Matching a required effective hole mass within a set of crystals that contain germanium

The task is to pick out, from 12 crystals that contain germanium, a crystal whose effective hole mass is 0.74 mₑ within 0.07 mₑ. Candidates are run one after another with PBEsol in the unnamed code. Table of band gaps for the candidates, taken from earlier calculations:

\begin{tabular}{lrr}
\hline
candidate & structure & band gap (eV) \\
\hline
Zn2SiGeAs4 & I-4 & 0.621 \\
TiNiGe & half-Heusler & 0.671 \\
Ge3Se4O2 & P1 & 1.290 \\
TiGeN2O & Cc & 2.594 \\
Si3Ge11 & Cm & 0.330 \\
GeS2 & P6\_222 & 0.950 \\
GeSiC2 & P3m1 & 2.178 \\
SiGeSn2O8 & I-4m2 & 1.653 \\
Ge4PbC5 & R3m & 0.673 \\
Cs2Ge2O3 & R-3m & 0.964 \\
ZrSiGeSnO8 & P-1 & 2.384 \\
Th2SiGeO8 & I-4m2 & 4.366 \\
\hline
\end{tabular}

Earlier results for crystals that contain germanium show that those with a larger band gap mostly have a larger effective hole mass. Used this to choose the next candidate.

Run 1: GeS2, with an effective hole mass of 1.25 mₑ.

Since the last result is too high, tried Si3Ge11 (a smaller band gap, 0.330 eV) and got 0.08 mₑ.

The last two results, joined by a straight line, meet the target at a band gap of about 0.680 eV. Of the remaining crystals, Ge4PbC5 (0.673 eV) is closest. It gives 0.41 mₑ.

No crystal found. From what has been calculated, and from the rule the search followed, a suitable crystal ought to have a band gap somewhere between 0.673 eV and 0.950 eV. None of the candidates not yet tried sits in that interval. The nearest value obtained was that of Ge4PbC5, 0.41 mₑ.